The aim is to find, among 8 crystals of space group P2_12_12, a crystal whose lattice parameter c is 5.48 Å within 0.06 Å. We calculate one candidate after another, using SevenNet-l3i5 in SevenNet.

The table below lists the known mean atomic mass of each candidate.

| candidate | mean atomic mass (u) |
|---|---|
| ZrSiO4 | 30.6 |
| ZrTiO4 | 33.8 |
| NbAlO4 | 30.6 |
| ZrTiS4 | 44.6 |
| ZrHfO4 | 55.6 |
| GeSnO4 | 42.6 |
| HfTiS4 | 59.1 |
| ZrNbO4 | 41.4 |

To choose the next candidate, we rely on a trend seen in earlier results for crystals of space group P2_12_12: a higher mean atomic mass mostly comes with a larger lattice parameter c.

HfTiS4 goes first, with a lattice parameter c of 7.09 Å.

Too high, so we move to a lower mean atomic mass and try ZrSiO4 (30.6 u). Its result is 5.48 Å.

With this result inside the tolerance, the search has found its crystal after two runs.